# Pressure needed for the target mean nearest-neighbour distance of ZrSnPb2O6 (Fm-3m)

Using PET-MAD-S 1.6 in UPET 0.3.1, we search for the pressure at which the mean nearest-neighbour distance of ZrSnPb2O6 (Fm-3m) equals 2.1980 Å within 0.0020 Å. The available settings are limited to 0, 2.5, 5 and 7.5 GPa.

The first result, at 0 GPa, is 2.2187 Å.

The value so far is too high. Since pressure usually brings the atoms closer together, the next run used 5 GPa, which gave 2.1978 Å.

That lies within tolerance of the target of 2.1980 Å. The search ends after two runs.